Screening of crystals of space group I-4m2 that contain arsenic with respect to elastic constant C12

A crystal with an elastic constant C12 of 30 GPa, within 1 GPa, was searched for among 12 crystals of space group I-4m2 that contain arsenic. To this end, the elastic constant C12 was computed with GPAW, using PBEsol, for one candidate at a time.

For each candidate, the formation energy obtained in earlier calculations is summarized in the table below.

```
candidate   formation energy (eV/atom)
In3SbAs2                         -0.14
GaB2SbAs2                         0.15
AlIn2AsP2                        -0.31
Al3SbAs2                         -0.30
Al2InAs2N                        -0.34
In3AsP2                          -0.21
Ga3SbAs2                         -0.22
AlB2AsP2                         -0.17
Ga2InSbAs2                       -0.19
Al3As2P                          -0.47
Al2GaAs3                         -0.39
B3SbAs2                           0.15
```

The choice of the next candidate was based on earlier results for crystals of space group I-4m2 that contain arsenic, according to which a higher formation energy is mostly accompanied by a lower elastic constant C12.

1. The first candidate was Ga3SbAs2, for which an elastic constant C12 of 26 GPa was obtained.
2. This result is too low, so a crystal with a lower formation energy was chosen next: Al3SbAs2, whose formation energy is -0.30 eV/atom. It gave 28 GPa.
3. According to a linear estimate, the target corresponded to a formation energy of about -0.38 eV/atom. The next candidate was Al2GaAs3 (-0.39 eV/atom), which gave 29 GPa.

Since this result lies within the tolerance, the search was concluded with this crystal.